Among 13 indium-doped crystals that contain carbon, I want one whose substitution energy is 4.325 eV, within 0.200 eV. I run PBE in VASP, one candidate after another. Earlier calculations give the distance to the site's neighbours of each candidate:

| candidate | crystal structure | defect | mean distance to neighbours (Å) |
|---|---|---|---|
| TaSiC2 | P3m1 | In-doped, +1.5% biaxial strain in the (0001) plane, cell of 32 atoms | 2.2148 |
| HfTaAlC | P-3m1 | In-doped, cell of 32 atoms | 3.0932 |
| Si7Ge2C3 | Cm | In-doped, cell of 36 atoms | 2.5144 |
| Si4Ge3C | P-43m | In-doped, cell of 32 atoms | 2.2995 |
| SiPbC2 | P-4m2 | In-doped, cell of 32 atoms | 2.2511 |
| HfTiSi2C4 | P3m1 | In-doped, cell of 32 atoms | 2.2284 |
| SiGe2C3 | Cm | In-doped, cell of 36 atoms | 2.2301 |
| SiSnC2 | R3m | In-doped, cell of 28 atoms | 2.2596 |
| Si5SnC6 | P3m1 | In-doped, cell of 36 atoms | 2.1896 |
| Si3C | R3m | In-doped, cell of 28 atoms | 2.3472 |
| SiC | P6_3mc | In-doped, cell of 48 atoms | 2.1332 |
| Nb2MoCN2 | P-6m2 | In-doped, cell of 24 atoms | 2.3130 |
| Si4Ge5Sn2C | Cm | In-doped, cell of 24 atoms | 2.2574 |

I rely on a trend seen in earlier results for indium-doped crystals that contain carbon: a larger distance to the site's neighbours usually means a lower substitution energy. First candidate: In-doped Si4Ge3C. Result: 0.732 eV. Too low a result was obtained, and the next candidate, In-doped SiC, was picked for its smaller distance to the site's neighbours of 2.1332 Å. Its result is 4.370 eV. This is the crystal I was looking for.